This section looks for the pressure that brings the lattice parameter a of Si3Ge2SnC2 (Cmm2) to 6.2462 Å within 0.0070 Å. Each run is a PBEsol calculation in GPAW 26.7.0. Calculations are limited to this set: 0, 2.5, 5 and 7.5 GPa.

Starting at 0 GPa, we obtain 6.3004 Å.

A value that is too high has to be corrected, and because pressure usually shortens the lattice parameters, the correction means going to 2.5 GPa. That run gives 6.2499 Å.

That falls within the tolerance, so the search is finished.